WC calculations in SIESTA are used to find the biaxial strain in the (001) plane at which Na2Te (antifluorite) has a volume per atom of 31.769 Å³, to within 0.050 Å³. Runs are limited to -2.4, -1.6, -0.8 and 0 %.

Starting at 0 %, the result is 32.099 Å³. The value so far is too high. Since stretching a crystal usually gives it more volume, the next setting is -0.8 %, which gives 31.793 Å³. That lies close enough to the target of 31.769 Å³, and the search stops here after two runs.